Density of Ti2AlCuO6 (R3) versus biaxial strain in the (0001) plane: search for a target value

For Ti2AlCuO6 (R3), the biaxial strain in the (0001) plane giving a density of 4.87 g/cm³ (within 0.01 g/cm³) is determined by r2SCAN calculations in the unnamed code. Calculations are available only at -1.2, 0, +1.2 and +2.4 %.

Starting at 0 %, the result is 4.79 g/cm³.

The current value is too low, and stretching a crystal usually lowers its density. The search therefore moves to -1.2 %, which yields 4.87 g/cm³. The result meets the target of 4.87 g/cm³ within tolerance, so the search stops here, after two runs.